### The share of Te replaced by S at which Bi2Te2Se (P2/m) reaches a given maximum zone-centre vibration frequency

At what share of Te replaced by S does the maximum zone-centre vibration frequency of Bi2Te2Se (P2/m) come to 218.81 cm⁻¹, within 2.00 cm⁻¹? This is answered by calculations with MACE-MPA-0+D3(BJ), carried out in MACE. Calculations exist at 25, 50, 75 and 100 %. Settings in between were not run.

The search starts at 25 %, where the result is 210.55 cm⁻¹.
The first run used a setting at one end of the available range, and its value came out too low. Only settings on one side of it remain, so the next run uses 75 %. It gives 227.53 cm⁻¹.
The last two runs define a straight line that meets the target at about 49 %. The nearest setting available is 50 %, where the calculation gives 218.74 cm⁻¹.
Since this falls within the tolerance, the search is complete.